For HfN (rock salt), the density should reach 13.137 g/cm³, within 0.050 g/cm³. The share of N replaced by C needed is found with WC in SIESTA 5.4.2. Calculations are available only at 0, 25, 50, 75 and 100 %.

A first run at 25 % yields 13.678 g/cm³.

Too high, but a single run gives no direction. A second run at 0 % gives 13.954 g/cm³.

A linear estimate from the last two runs puts the target near 74 %. The closest available setting is 75 %, which gives 13.135 g/cm³.

The result is within the tolerance, and no further run is needed.